For Cd2SeS (P-4m2), we want the biaxial strain in the (001) plane at which its minimum direct gap equals 0.630 eV within 0.010 eV. Runs with PBEsol in GPAW 26.7.0 settle this. The settings available for the runs were 0, +1.5, +3 and +4.5 %, and no others.

At 0 %, the first calculation gives 0.671 eV. Because the starting setting was already at the edge of the range, a result that is too high leaves the search with only one direction to move in. Trying +3 % next gives 0.547 eV.

Drawing a straight line through the last two results, we expect the target at about +1.0 %. The nearest setting we can use is +1.5 %. It gives 0.627 eV. Since the result now agrees with the target within the tolerance, no further runs are needed.